### Candidates from crystals that contain calcium with a required density

This search goes through 9 crystals that contain calcium to find one with a density of 5.054 g/cm³ within 0.100 g/cm³. The calculations use MACE-MPA-0+D3(BJ) in MACE, one crystal at a time. The mean atomic mass of each candidate is already known and is listed in the following table.

```
candidate   structure  mean atomic mass (u)
SrCa3O4          C2/m                  34.0
CaO         rock salt                  28.0
CaTi2PbO6      P4/mmm                  43.9
BaCaHfSnO6      F-43m                  57.1
Ca4Bi2O        I4/mmm                  84.9
Ca2TiGeO6      P4/mmm                  29.7
CaLiSiHO4        P2_1                  17.5
CaTaNbO6        F-43m                  45.5
CaTe        rock salt                  83.8
```

In earlier results for crystals that contain calcium, crystals with a higher mean atomic mass were mostly found to have a higher density. This is taken into account when selecting the next candidate.

Starting with BaCaHfSnO6, we obtain a density of 6.804 g/cm³. Since the value is too high, the next candidate is CaO, with a lower mean atomic mass of 28.0 u. Its result is 3.399 g/cm³. Following a straight line through the last two results, the target should lie near a mean atomic mass of 42.1 u. The closest remaining candidate, CaTi2PbO6 at 43.9 u, gives 6.125 g/cm³. From a linear estimate through the last two results, the target lies near a mean atomic mass of 37.7 u. The closest remaining candidate is SrCa3O4, at 34.0 u, which gives 3.873 g/cm³. Taken together, the results and the search rule indicate that the wanted crystal should have a mean atomic mass in the range from 34.0 u to 43.9 u. None of the untried candidates has a mean atomic mass in this range, so the search stops here. Of all crystals computed, CaTi2PbO6 came closest, with 6.125 g/cm³.